The goal is to find, among 9 crystals that contain tin, one with an effective electron mass of 0.17 mₑ ± 0.01 mₑ. Each candidate is calculated with PBEsol+D3(BJ) in SIESTA 5.4.2.

For each candidate, the band gap is already known from previous calculations:

<table>
<tr><th>candidate</th><th>structure</th><th>band gap (eV)</th></tr>
<tr><td>Si5SnN8</td><td>Pm</td><td>2.85</td></tr>
<tr><td>MgSnO3</td><td>R32</td><td>2.03</td></tr>
<tr><td>SiSn5N8</td><td>Pm</td><td>0.40</td></tr>
<tr><td>CsLiSnN2</td><td>P-4m2</td><td>0.58</td></tr>
<tr><td>SnO2</td><td>P6_222</td><td>1.73</td></tr>
<tr><td>Li2CdSnS4</td><td>I-42m</td><td>1.91</td></tr>
<tr><td>SiGeSn2O8</td><td>Pmmm</td><td>0.64</td></tr>
<tr><td>SnS2</td><td>Fd-3m</td><td>0.85</td></tr>
<tr><td>ZnSnO2</td><td>P2_1/m</td><td>0.92</td></tr>
</table>

Previous results for crystals that contain tin show band gap and effective electron mass rising together in most cases, with a larger band gap usually paired with a larger effective electron mass. This guides the selection.

For Li2CdSnS4, the first candidate, the calculated effective electron mass is 0.24 mₑ.

The result is above the target. We move to a smaller band gap and try SnO2 (1.73 eV), which gives 0.40 mₑ.

For SnO2, the result moved the wrong way. The band gap is evidently not the only factor. Since the value is too high, we choose SiSn5N8, whose band gap is smaller at 0.40 eV. The result is 0.17 mₑ.

With this result, the sought crystal is found and the search is complete.